The question here is which thickness of a film with (010) faces gives Ag2S (Cmcm) a band gap of 1.67 eV, within 0.01 eV, and we settled it with r2SCAN calculations in GPAW. The available runs are restricted to 3.5, 6.9, 10.4 and 13.9 Å, and intermediate settings were not computed.

A first calculation at 6.9 Å yields 2.11 eV. The value is above the target, but a single run gives no direction, so we tried 3.5 Å next and obtained 2.70 eV. Moving the wrong way, the result called for a run on the other side, at 10.4 Å, which yields 1.70 eV. Since the value moved toward the target without reaching it, we went on to 13.9 Å, which yields 1.67 eV. With this the target of 1.67 eV is met within the tolerance, and the search is complete.